To find the share of Sn replaced by Si that gives SnO2 (rutile) a volume per atom of 12.7 Å³ (within 0.2 Å³), I ran ABINIT with PBE at several settings. Keep in mind that the settings are limited to 0, 25, 50, 75 and 100 %.

I started at 100 %. That gave 8.0 Å³. My first run was at an end of the range. The value came out too low. That leaves settings on one side only, so I moved to 75 %. It gives 9.2 Å³. A linear estimate from the last two runs puts the target near 2 %. I used 0 %, the closest setting available. The result was 12.7 Å³. This lies within the tolerance of the target. The search took three runs.